Which of the crystals that contain copper has the wanted volume per atom

Among 12 crystals that contain copper, one with a volume per atom of 15.689 Å³, within 0.400 Å³, is wanted. Calculations with HSE06 in the unnamed plane-wave code treat one candidate at a time. For each candidate, the mean atomic mass is known in advance, as listed below.

| candidate | structure | mean atomic mass (u) |
|---|---|---|
| AlCu2BS4 | I-4 | 36.64 |
| YInCu2 | Heusler | 82.70 |
| Al7Cu | Cmmm | 31.55 |
| Sr2NiCuAs2 | P-6m2 | 74.55 |
| Al2CuAsSe2 | I-4m2 | 58.40 |
| Cd4CuPt | P4/mmm | 118.04 |
| CuAg5Sn6 | R-3 | 109.60 |
| Al2Cu2SeS3 | C2 | 44.53 |
| AlGaCuAgTe4 | I-4 | 97.32 |
| Al2CuAuS4 | I-4 | 55.34 |
| Cu2O | antifluorite | 47.70 |
| ZrCuN2 | P3m1 | 45.70 |

Earlier work on crystals that contain copper shows a common tendency. Those with the higher mean atomic mass mostly also have the larger volume per atom. The next candidate is chosen with this in mind. We begin with AlGaCuAgTe4, which gives 29.163 Å³. The value lies above the target. A lower mean atomic mass is called for, and Al7Cu, at 31.55 u, gives 15.707 Å³. The result falls within the tolerance around the target. This crystal is therefore the one looked for, found after two runs.